We seek the pressure at which WO3 (P4/ncc) has a density of 7.057 g/cm³, to within 0.030 g/cm³. The density is calculated with PET-OMat-S using UPET. Consider only 0, 2, 4 and 8 GPa, since runs at any other setting are not possible here.

The first run, at 0 GPa, gives 6.714 g/cm³. The current result is too low. It is known that pressure raises the density. The search therefore moves to 4 GPa, which gives 7.069 g/cm³.

Since this agrees with the target 7.057 g/cm³ within the tolerance, the search stops here. The exact value 7.057 g/cm³ corresponds, by interpolation between runs, to about 3.86 GPa.